Search among crystals that contain palladium for a specified density

Among 14 crystals that contain palladium, the one with a density of 13.54 g/cm³, within 0.30 g/cm³, was sought. The density was calculated for one candidate at a time at the EAM level with LAMMPS.

The table below summarizes the mean atomic mass of the candidates, which was known prior to the search.

| candidate | mean atomic mass (u) |
|---|---|
| Co2NiPd (Pmmm) | 71 |
| Pd4Mo (R-3m) | 104 |
| Pd5Pt3 (Cmm2) | 140 |
| Fe3PdPt3 (R3) | 123 |
| Fe4NiPd2Pt (C2/m) | 86 |
| Fe3Pd (P-6m2) | 68 |
| CoPd (CsCl type) | 83 |
| CoPd5 (C2/m) | 99 |
| Co3Pd3PtW (P-4m2) | 109 |
| Fe2Pd3 (R-3m) | 86 |
| Ni2PdPt (P4/mmm) | 105 |
| Fe8Co7Pd (P4/mmm) | 60 |
| Fe2Pd3Pt3 (P4mm) | 127 |
| Co5NiPd (Cm) | 66 |

Earlier results for crystals that contain palladium show that those with a higher mean atomic mass mostly have a higher density. This trend was used to guide the choice of candidates.

The first candidate was Pd5Pt3, for which a density of 15.81 g/cm³ was obtained. A crystal with a lower mean atomic mass was required, since the result was too high. For Fe3PdPt3, with 123 u, the calculation yielded 15.59 g/cm³. The value being above the target, the next candidate was Pd4Mo, which has a lower mean atomic mass (104 u). It gave 11.34 g/cm³. According to a linear estimate, the target corresponded to a mean atomic mass of about 114 u. The next candidate was Co3Pd3PtW (109 u), which gave 13.26 g/cm³. With this value, the crystal sought was found, and no further candidates were examined.